A density of states near the Fermi level of 0.298 states/eV per atom, within 0.005 states/eV per atom, was sought for Ni3IrSi2Ge2 (Pm) by varying the biaxial strain in the (100) plane. All runs were performed with PBEsol in Quantum ESPRESSO 7.5. The settings available for the runs are limited to 0, +1.5, +3 and +4.5 %.

At 0 %, the first calculation yielded 0.285 states/eV per atom. With the first run placed at the end of the range and its value found to be too low, the settings on one side were excluded. The calculation at +1.5 % followed and gave 0.301 states/eV per atom. This result is within the tolerance, so the search was concluded. Between the runs, exactly 0.298 states/eV per atom is reached by interpolation at about +1.22 %.